To find which of 10 crystals that contain tellurium has an effective electron mass of 0.317 mₑ within 0.010 mₑ, I calculated the candidates one by one using ABINIT at the PBE level. The table below lists the minimum direct gap of each candidate, taken from earlier calculations.

| candidate | structure | minimum direct gap (eV) |
|---|---|---|
| KNaTe2H2 | Pm | 2.141 |
| MgZn2TeS2 | P3m1 | 0.480 |
| BeTe | zinc blende | 3.643 |
| MgZn5Cd2Te8 | P3m1 | 0.883 |
| BaSrTeO | P4/mmm | 1.287 |
| CdTe | wurtzite | 0.613 |
| Cd4Te2SeS | Pm | 0.326 |
| Zn3PbTe2Se2 | Pm | 1.006 |
| ZnPbTe2 | P-4m2 | 1.272 |
| Li2ZrTeO6 | R3 | 3.063 |

In earlier results for crystals that contain tellurium, those with a larger minimum direct gap mostly had a larger effective electron mass. I relied on this when choosing the next candidate.

A first calculation for CdTe gave 0.056 mₑ. With the result too low, a larger minimum direct gap was called for, and BaSrTeO (1.287 eV) came next, giving 0.322 mₑ. This crystal is the one that was sought, and the search ended after two runs.